Which of the crystals of three elements has the wanted volume per atom?

Our aim was to find a candidate among 13 crystals of three elements with a volume per atom within 0.700 Å³ of 17.343 Å³. The calculations were done one crystal at a time in the unnamed plane-wave code with PBE. To guide the search, the table shows the known mean atomic mass of each candidate.

```
candidate,mean atomic mass (u)
Zr2NbTe4 (C2/m),112.25
Ga2Ge2O3 (P-3m1),47.53
TiSn3O8 (Cmmm),44.33
ScInF6 (Fm-3m),34.22
AlGa3Sb4 (I-42m),90.40
CsV3Ag (Pm-3m),78.72
WH3Cl4 (P-6m2),41.08
NbMo2S6 (P-6m2),53.02
Cd4Te3O (I-42m),106.05
SrRhB3 (Cmmm),44.59
V2SiN2 (P-6m2),31.60
Mg2CdS3 (Cmc2_1),42.87
In3Cd3O2 (P-3m1),89.21
```

For crystals of three elements, a higher mean atomic mass usually goes along with a larger volume per atom, based on earlier results. This helped us choose the next candidate.

For AlGa3Sb4, our first candidate, we get a volume per atom of 30.033 Å³. This is higher than we want, so we went to ScInF6, whose mean atomic mass of 34.22 u is lower. We get 17.547 Å³. This matches 17.343 Å³ within the tolerance, so the search is over.